# Finding the pressure that gives Si5Ge3Sn4 (Cm) a target mean nearest-neighbour distance

Task: find the pressure at which the mean nearest-neighbour distance of Si5Ge3Sn4 (Cm) reaches 2.43 Å, within 0.01 Å. Each run calculates the mean nearest-neighbour distance with PBE in CP2K. Only the settings 0, 2, 4, 6 and 8 GPa are available for runs.

At 4 GPa, the first calculation gives 2.45 Å. The current value is too high. Since pressure usually brings the atoms closer together, the next run uses 6 GPa, which gives 2.43 Å. That is close enough to 2.43 Å, and no further runs are made.